At what biaxial strain in the (100) plane is the in-plane stress of NbAlO4 (P2_12_12) equal to -3.38 GPa, within 0.30 GPa? We answer with PBEsol runs in VASP. Runs are possible only at -1, -0.5, +0.5 and +1 %.

We begin at -0.5 % and obtain -1.72 GPa. With the value too high and given that more stretching needs more tensile stress, the search moves to -1 %. Result: -3.45 GPa. Close enough to -3.38 GPa, within the tolerance. Done. To hit -3.38 GPa exactly, interpolation between the runs suggests about -0.980 %.